The aim is the biaxial strain in the (0001) plane that brings the mean nearest-neighbour distance of Pb3SeS2 (P-3m1) to 2.914 Å within 0.001 Å. The calculations use LDA in CP2K. Calculations are available only at -1.6, -0.8, 0, +0.8 and +1.6 %.

A first run at 0 % returns 2.924 Å. The value so far is too high. Since stretching a crystal usually moves its atoms apart, the next run used -1.6 %, which gave 2.910 Å. A straight line through the last two runs reaches the target at about -1.14 %. The nearest available setting, -0.8 %, gives 2.917 Å. Neither -1.6 % nor -0.8 % reaches 2.914 Å within the tolerance, although the two neighbouring settings bracket it. A linear fit through both results gives about -1.14 %. The best available setting is -0.8 %, with 2.917 Å.